Which of 13 crystals of three elements has a density of 5.0 g/cm³, within 0.1 g/cm³? We answer this by calculating the density of one candidate after another with PBE+D3 in GPAW. The mean atomic mass, known beforehand for all candidates, is given in the table below.

```
candidate  structure  mean atomic mass (u)
AlInO3          R-3c                 37.96
Ga2AsP         P-4m2                 61.34
Cd2TeSe        P-4m2                107.85
MgZnSe2       P6_3mc                 61.91
Mg3ZnO4         Pmmm                 25.29
SrAl3Ga         F222                 47.66
GaInSb2        P-4m2                107.02
HgCdTe2        P-4m2                142.05
GeSiC2         P-4m2                 31.18
CdHg3Te4       P-43m                153.07
LiMg2Ga      Heusler                 31.32
Ga2SeS         P-3m1                 62.62
AlIn2As3        P3m1                 80.23
```

Earlier results for crystals of three elements link a higher mean atomic mass to a higher density in most cases, and the candidates are chosen accordingly. LiMg2Ga is calculated first and gives a density of 2.9 g/cm³. Being below the target, the result calls for a higher mean atomic mass. The next candidate, GaInSb2 at 107.02 u, gives 5.5 g/cm³. A straight line through the two most recent results meets the target at a mean atomic mass near 92.46 u. The nearest remaining candidate, AlIn2As3 with 80.23 u, gives 5.0 g/cm³. This matches the target of 5.0 g/cm³, so the search ends with this crystal.